Finding a crystal with a given electron affinity among sheets that contain selenium

Which of 11 sheets that contain selenium has an electron affinity of 3.78 eV, within 0.06 eV? We calculate the electron affinity with PBE in GPAW, one candidate at a time. The crystal structures used here had been relaxed beforehand with rev-vdW-DF2.

The band gap of each candidate is known from earlier calculations and is listed in the table below.

```
candidate	form	band gap (eV)
Sb4Te3Se3	2 layers	0.4
B2SeC	3 layers	0.2
MoSe2	single layer	1.5
GaSe	3 layers	1.3
PtSnP2Se6	single layer	1.0
Ge2SeS	4 layers	1.1
ZrSe2	single layer	0.3
WSe2	turned 180°, Se over a hollow	1.5
SnSe	4 layers	0.7
ZrSn2Se6	2 layers	0.2
MnGeP2Se6	single layer	0.7
```

We can use a trend from earlier results for sheets that contain selenium: those with a larger band gap mostly show a smaller electron affinity.

The search begins with ZrSn2Se6, for which the electron affinity is 5.54 eV.

The result lies above the target, so we pick MoSe2, whose band gap of 1.5 eV is larger. Its result is 3.81 eV.

That is within the tolerance, so the search ends with this crystal.